Adjusting the biaxial strain in the (0001) plane to reach a set density in TiAl3O6 (R3)

The biaxial strain in the (0001) plane at which the density of TiAl3O6 (R3) attains 4.011 g/cm³, within 0.008 g/cm³, was located by means of MACE-MPA-0 calculations in MACE. Runs are available at 0, +0.75, +1.5 and +2.25 % and at no other settings.

We began at 0 %, which yielded 4.071 g/cm³. The value obtained so far was too high. Since stretching a crystal usually lowers its density, the next run used +1.5 %, which gave 3.994 g/cm³.

The target is enclosed by the results at 0 % and +1.5 %. The intermediate setting +0.75 % was therefore calculated and returned 4.032 g/cm³. No setting met the tolerance. The target of 4.011 g/cm³ lies between the results for +0.75 % and +1.5 %, which are neighbouring settings, but neither result is close enough. The nearer of the two is +1.5 %, with 3.994 g/cm³, and linear interpolation between them places the target at about +1.16 %.